### Choosing the share of Mg replaced by Zn for a set mean nearest-neighbour distance in Mg2SeS (I-42d)

This search looks for the share of Mg replaced by Zn that gives Mg2SeS (I-42d) a mean nearest-neighbour distance of 2.3730 Å ± 0.0070 Å. The runs are made with LDA in CP2K. Runs are possible only at 0, 25, 50, 75 and 100 %.

The search starts at 25 %. The result is 2.3959 Å.

The result lies above the target. The direction is not yet known from a single run. A second run at 50 % gives 2.3731 Å.

This is within the tolerance. The search ends.